This page records a search among 13 crystals with the wurtzite structure for a transverse speed of sound of 2.311 km/s, with a tolerance of 0.090 km/s. Each candidate is calculated in turn with PET-OMat-S in UPET.

The mean nearest-neighbour distance of each candidate is already known from earlier calculations and is listed below.

```
candidate  mean nearest-neighbour distance (Å)
BSb                                      2.280
GeSn                                     2.690
HgTe                                     2.886
AlN                                      1.902
GaSb                                     2.689
AlAs                                     2.480
AlP                                      2.383
InAs                                     2.680
BeSe                                     2.241
SiSn                                     2.627
AlSb                                     2.696
ZnO                                      2.003
WN                                       2.017
```

Previous results for crystals with the wurtzite structure point to a trend: a larger mean nearest-neighbour distance mostly comes with a lower transverse speed of sound. The search follows this trend.

1. For SiSn, the first candidate, the calculated transverse speed of sound is 2.824 km/s.
2. Since the value is too high, a crystal with a larger mean nearest-neighbour distance comes next. That is GeSn, at 2.690 Å, and it yields 2.253 km/s.

That matches the target of 2.311 km/s, and the search stops after two runs.